**Finding the biaxial strain in the (001) plane that gives Cs3RbCl4 (Cmmm) a chosen minimum direct gap**

We look for the biaxial strain in the (001) plane that brings the minimum direct gap of Cs3RbCl4 (Cmmm) to 6.262 eV, with a tolerance of 0.010 eV, using HSE06@PBE calculations in GPAW. Each crystal structure was first relaxed with PBE, and the calculations were then performed on the relaxed structures. Calculations are possible at -1, 0, +1 and +2 %, but not at any setting in between.

Starting at 0 %, we obtain 6.213 eV. Since the value is too low and one run cannot indicate the direction, we try -1 % next. This gives 6.266 eV. This result is close enough to the target, so no further runs are needed. If we interpolate between the runs, exactly 6.262 eV corresponds to about -0.92 %.